At which biaxial strain in the (001) plane does the band gap of RbBr (CsCl type) come to 3.880 eV, to within 0.010 eV? This is answered here by LDA (VWN) calculations using FLEUR MaX-R8.1. The crystal structures were relaxed beforehand with LDA. No settings other than -2, -1, 0, +1 and +2 % are available for runs.

The search is begun at +1 %, where 4.001 eV is found. The value is above the target, and the direction of change is not yet known, so 0 % is tried next. It gives 4.117 eV.

From a straight line through the two latest points, the target is expected at about +2.0 %. A run at +2 %, the nearest possible setting, gives 3.884 eV. The target of 3.880 eV is thus reached within the tolerance, and the search ends here.